Among 8 crystals of three elements, I want one whose minimum direct gap is 1.190 eV, within 0.030 eV. I run rVV10 in the unnamed code, one candidate after another. Each candidate's mean nearest-neighbour distance, taken from earlier calculations, is shown below.

| candidate | mean nearest-neighbour distance (Å) |
|---|---|
| GeSnSe2 (Pmc2_1) | 2.663 |
| Ca2Al2Se5 (P-3m1) | 2.559 |
| GeBi4Te7 (P-3m1) | 3.122 |
| W3Te5Se (Cm) | 2.684 |
| Ge4Se3S (Pm) | 2.568 |
| SiHCl2 (P2_1/c) | 1.778 |
| W3Te5O (Cm) | 2.468 |
| CdSnO2 (Cmc2_1) | 2.159 |

Previous results for crystals of three elements link mean nearest-neighbour distance and minimum direct gap. Those with a larger mean nearest-neighbour distance mostly have a smaller minimum direct gap, and I choose on that basis. The first calculation, for GeSnSe2, gives 0.909 eV. Below target. The next choice is Ge4Se3S, with a smaller mean nearest-neighbour distance of 2.568 Å, giving 1.076 eV. A linear estimate gives a mean nearest-neighbour distance of about 2.503 Å. Among the remaining candidates, W3Te5O is closest with 2.468 Å. It gives 0.826 eV. Against expectation, W3Te5O ends up further from the target. Other things besides the mean nearest-neighbour distance matter. I carry on. Since the value is too low, a smaller mean nearest-neighbour distance is looked for. CdSnO2 (2.159 Å) is chosen and gives 1.211 eV. This crystal meets the target. Done after four runs.